For Al2CdSe4 (I-4), the biaxial strain in the (001) plane was sought at which the band gap equals 2.89 eV, within 0.01 eV. The answer was obtained from HSE06@PBE calculations in GPAW 26.7.0. The calculations were done on structures that had previously been relaxed with r2SCAN. Calculations are restricted to the settings -0.8, 0, +0.8 and +1.6 %, and no others can be run.

The first run, at 0 %, gave 2.97 eV.

Too high a value was obtained, and one run does not show which way to go. A second run at -0.8 % gave 2.99 eV.

Since the value moved away from the target, a run on the other side at +0.8 % followed and gave 2.91 eV.

The last step went the right way but not far enough, so +1.6 %, further on, was run next. It gave 2.85 eV.

Neither +0.8 % nor +1.6 % gives a result within the tolerance, although the target of 2.89 eV lies between their results and no available setting lies between them. The closest value, 2.91 eV, was obtained with +0.8 %. The target would be reached at about +1.07 % on a straight line between the two.